**Finding the biaxial strain in the (001) plane that gives FeNiRu2 (C2/m) a wanted mean nearest-neighbour distance**

We want the mean nearest-neighbour distance of FeNiRu2 (C2/m) to come to 2.614 Å, within 0.003 Å, by changing the biaxial strain in the (001) plane. Calculations with MACE-MPA-0 in MACE show when it does. Only the settings -2.4, -1.2, 0, +1.2 and +2.4 % are available for runs.

Start with 0 %: the result is 2.592 Å. So far the result is too low. We know that stretching a crystal usually moves its atoms apart, so we move to +2.4 % and get 2.615 Å. The result is within the tolerance, so no more runs are needed. The search took two runs. An interpolation between the runs puts exactly 2.614 Å at about +2.30 %.